We sought the pressure at which the mean nearest-neighbour distance of ZnCrFeHg (P4mm) reaches 2.5189 Å, within 0.0040 Å. The mean nearest-neighbour distance was calculated with SevenNet-0 in SevenNet. Only 0, 2, 4, 6 and 8 GPa are available as settings for the runs.

A first calculation at 8 GPa yields 2.5041 Å. It is known that pressure usually brings the atoms closer together. The result so far was too low, so the next setting was 6 GPa. This gave 2.5191 Å. The result is close enough to 2.5189 Å, so no further runs were needed.